Among 10 crystals of space group Pmn2_1, a crystal with a transverse speed of sound of 1.76 km/s, within 0.06 km/s, is sought. Candidates are calculated one after another with PET-MAD-S 1.6, using UPET.

Earlier calculations provide the volume per atom for every candidate. These values are given in the following table.

| candidate | volume per atom (Å³) |
|---|---|
| Pd2SiSn | 17.094 |
| IrAsS | 16.964 |
| LiBiPCl | 24.060 |
| Ca6AsPN2 | 21.059 |
| CsPbIBr2 | 41.236 |
| IrBiS | 20.615 |
| BaSrF4 | 16.380 |
| CdHgS2 | 25.769 |
| IrSbS | 19.500 |
| Ga2InSbAsP | 25.449 |

In earlier results for crystals of space group Pmn2_1, the volumes per atom and transverse speeds of sound mostly move in opposite directions: a larger volume per atom goes with a lower transverse speed of sound. The search draws on this.

The first calculation concerns CsPbIBr2. Its transverse speed of sound comes out at 1.11 km/s.

Since the value falls short of the target, the next candidate should have a smaller volume per atom. The calculation for CdHgS2, whose volume per atom is 25.769 Å³, gives 1.52 km/s.

From the last two results, a straight line gives a volume per atom of about 16.715 Å³ as the estimate for the target. The candidate closest to it among those remaining is IrAsS (16.964 Å³), for which the calculation gives 3.09 km/s.

A linear estimate through the last two points indicates a volume per atom of about 24.423 Å³ for the target. The remaining candidate nearest to this is LiBiPCl, at 24.060 Å³, which gives 1.76 km/s.

This satisfies the tolerance, so the crystal is the one sought. The search required four runs in total.